# Finding the pressure at which In2B3As2N3 (R3m) reaches a target volume per atom

Calculations with rVV10 in the unnamed plane-wave code are used to determine the pressure at which the volume per atom of In2B3As2N3 (R3m) equals 13.08 Å³, within a tolerance of 0.04 Å³. Each run must use one of the following settings: 0, 1.5, 3, 4.5 and 6 GPa.

A first calculation is made at 0 GPa. The result is 13.54 Å³.
Because the current value is too high and pressure lowers the volume per atom, the setting is moved accordingly. The run at 3 GPa gives 13.05 Å³.
The result falls within the tolerance, and the search stops after two runs.